Finding a crystal with a given effective electron mass among crystals that contain barium

Among 10 crystals that contain barium, which one has an effective electron mass of 0.312 mₑ, within 0.030 mₑ? To answer this, we calculate the effective electron mass with AM05 in SIESTA 5.4.2, one candidate after another. The crystal structures had been relaxed beforehand with PBEsol. The minimum direct gap of each candidate is known from earlier calculations. The values are listed below.

```
candidate            minimum direct gap (eV)
BaNa3LuSe4 (P-43m)                       2.7
Ba2CaTi3O9 (Cmmm)                        1.9
BaZr2PbO6 (Amm2)                         3.7
BaAlGaBr2O3 (P-62c)                      2.7
BaAlGaCl2O3 (P-62c)                      3.2
BaAlGaH2O3 (P-62c)                       2.7
Ba2ZrPbO6 (P4/mmm)                       0.7
Ba10As5Br4Cl (R-3m)                      1.5
BaHfAl2O6 (Imm2)                         3.8
Ba10P5Br4Cl (R-3m)                       1.4
```

We draw on earlier results for crystals that contain barium. In these, a larger minimum direct gap usually comes with a larger effective electron mass. The search is guided accordingly.

1. The starting candidate is BaZr2PbO6. The value obtained is 0.602 mₑ.
2. This is too high. The next candidate should have a smaller minimum direct gap. We take BaNa3LuSe4, with a minimum direct gap of 2.7 eV. It gives 0.327 mₑ.

This crystal meets the requirement, and the search ends.